To find a crystal among 12 crystals of space group P3m1 whose effective electron mass is 0.101 mₑ, within 0.010 mₑ, we run PBEsol calculations in GPAW for one candidate at a time. These calculations start from structures previously relaxed with PBE.

Earlier calculations provide the minimum direct gap of each candidate, and we list these values here.

```
candidate  minimum direct gap (eV)
CsAu3AsCl                    0.759
YGa2N3                       1.460
LuYO3                        3.927
Al5GaAs6                     1.131
Y2GaN3                       0.915
Si5GeC6                      3.006
CsAu3SbCl                    0.844
Y3Sc2GaN6                    0.981
CsAu3PCl                     0.709
AlInP2                       1.094
ZrHfSnO6                     2.929
ZnCd5SeS5                    0.598
```

Earlier results for crystals of space group P3m1 show that those with a larger minimum direct gap mostly have a larger effective electron mass. This guides the choice of the next candidate.

The first candidate is AlInP2, and its effective electron mass comes out as 0.377 mₑ.

The value lies above the target, so the next candidate should have a smaller minimum direct gap. We choose CsAu3PCl (0.709 eV) and obtain 0.155 mₑ.

A linear estimate from the last two results suggests a minimum direct gap near 0.615 eV. The closest remaining candidate is ZnCd5SeS5, at 0.598 eV, which yields 0.099 mₑ.

That settles the search: this crystal is the one that was looked for.